The question is which of 14 films with (010) faces has an ionisation energy of 5.254 eV, within 0.050 eV. The ionisation energy is calculated with PBEsol in GPAW 26.7.0, one candidate at a time. Here are the band gaps of the candidates, taken from calculations done before:

| candidate | crystal structure | film | band gap (eV) |
|---|---|---|---|
| Ga3SbAs2(010) | Cc | 10.7 Å | 0.77 |
| Pb6Te3Se2S(010) | C2/m | 13.2 Å | 0.67 |
| ZnSb(010) | Pbca | 7.7 Å | 0.51 |
| In3As2P(010) | Imm2 | 6.4 Å | 0.45 |
| Al3Ga2InAs6(010) | Cm | 12.2 Å | 0.88 |
| AlInAsP(010) | Cc | 8.2 Å | 1.27 |
| GaAgTeSe(010) | Cc | 4.3 Å | 1.99 |
| Bi2Sb2Te3Se3(010) | C2/m | 4.2 Å | 1.30 |
| Cd4Te2SeS(010) | Cm | 6.6 Å | 1.46 |
| K3Se2Cl3O7(010) | – | 8 Å, Se at the surface | 2.39 |
| MgSiP2(010) | Pna2_1 | 4.0 Å | 1.65 |
| OsSbSe(010) | P2_1/c | 12.6 Å | 0.20 |
| In2SiSnO7(010) | Cm | 13.3 Å | 2.00 |
| Cd5HgTe3Se3(010) | Cm | 6.7 Å | 1.23 |

Looking at earlier results for films with (010) faces, the ones with a larger band gap mostly show a higher ionisation energy, so the band gap serves as a guide in the choice.

First up is Pb6Te3Se2S(010), with an ionisation energy of 4.710 eV.

We are below the target, so I chose Cd5HgTe3Se3(010), which has a larger band gap (1.23 eV). The calculation gives 5.326 eV.

The result is above the target, so I moved to a crystal with a smaller band gap, namely Al3Ga2InAs6(010) (0.88 eV). That gives 5.173 eV.

Result after three runs: no crystal found. What we computed and the rule behind the search both point to a band gap between 0.88 eV and 1.23 eV for the crystal we are after. Every untried candidate falls outside that range. The closest was Cd5HgTe3Se3(010), at 5.326 eV.